Which of 10 crystals that contain nitrogen has a minimum direct gap of 3.8 eV, within 0.2 eV? We calculated the minimum direct gap with PBE in GPAW 26.7.0, one candidate at a time. The crystal structures had previously been relaxed with r2SCAN.

The following table gives the known mean atomic mass of each candidate.

```
candidate	mean atomic mass (u)
BNO4 (P3_121)	14.80
Ba2SrSi6N2O12 (P3)	32.64
YSc2Al3N6 (Amm2)	28.65
SnCN2 (R-3m)	39.68
LiNO3 (R-3c)	13.79
BN (zinc blende)	12.41
MgGeN2 (R-3m)	31.24
SiGeN2O (P2_1)	28.95
SiGeSnN4 (P2_1/m)	39.35
AlGa3P2N2 (Cm)	40.76
```

The choice of candidates was guided by earlier results for crystals that contain nitrogen, in which a higher mean atomic mass mostly goes with a smaller minimum direct gap.

1. For SnCN2, the first candidate, the calculation yields 1.6 eV.
2. The value lies below the target. The next candidate, SiGeN2O, has a lower mean atomic mass of 28.95 u and gives 3.9 eV.

This agrees with the target of 3.8 eV within the tolerance, so this crystal is the one sought, identified after two runs.